Selecting among crystals of space group I4/mmm that contain hydrogen by density

We look for a crystal with a density of 5.40 g/cm³, within 0.20 g/cm³, among 8 crystals of space group I4/mmm that contain hydrogen. Candidates are calculated one at a time with PBE, using VASP. Each candidate's mean atomic mass is already available and is shown in the table below.

| candidate | mean atomic mass (u) |
|---|---|
| Ti3H2 | 29 |
| MgH4 | 6 |
| NbH8 | 11 |
| Zn2HO4 | 28 |
| BeH4 | 3 |
| Sn3H | 89 |
| Sr2NbH4 | 39 |
| CaH4 | 9 |

Among crystals of space group I4/mmm that contain hydrogen, a higher mean atomic mass has mostly gone together with a higher density in earlier results, and the search uses this to choose the next candidate.

A first calculation for CaH4 gives a density of 1.69 g/cm³. Since the value is too low, the next choice is Sr2NbH4, with a higher mean atomic mass of 39 u. The result is 3.65 g/cm³. The result is below the target. We therefore move to a crystal with a higher mean atomic mass, namely Sn3H (89 u), which gives 6.43 g/cm³. Summary of the search: no match was found. The mean atomic mass of the wanted crystal is expected to lie between 39 u and 89 u, based on the values obtained so far and the selection rule. The untried candidates all fall outside this range. The closest computed value is 6.43 g/cm³, for Sn3H.